The search covers 10 films with (11-20) faces. Target: an ionisation energy of 3.428 eV, tolerance 0.060 eV. Each candidate is calculated separately with r2SCAN in VASP. The crystal structures were relaxed beforehand with a different method, PBEsol.

Band gap for each candidate, from earlier calculations:

```
candidate	crystal structure	film	band gap (eV)
TiSiC2(11-20)	P3m1	9.7 Å	1.16
AgBiPI(11-20)	R3m	8.1 Å	0.86
EuZn2AsP(11-20)	P3m1	4.1 Å	0.42
MgS2(11-20)	R-3m	7.9 Å	1.53
Si2GeSn(11-20)	R3m	6.1 Å, H-capped	1.66
Cd5SeS4(11-20)	R3m	6.2 Å	2.12
InAlN2(11-20)	–	7 Å, Al at the surface	1.55
Ag6TeO6(11-20)	R-3	10.3 Å	0.53
CdO(11-20)	wurtzite	5.4 Å	1.18
AlGa2In2P5(11-20)	R3m	6.0 Å	0.76
```

Within films with (11-20) faces, earlier results link a larger band gap to a higher ionisation energy in most cases. The selection relies on this.

The search starts with AlGa2In2P5(11-20), which gives 5.602 eV. Since the value exceeds the target, EuZn2AsP(11-20) is chosen next for its smaller band gap of 0.42 eV. Result: 3.409 eV. EuZn2AsP(11-20) gives 3.409 eV, which meets the target. Search complete.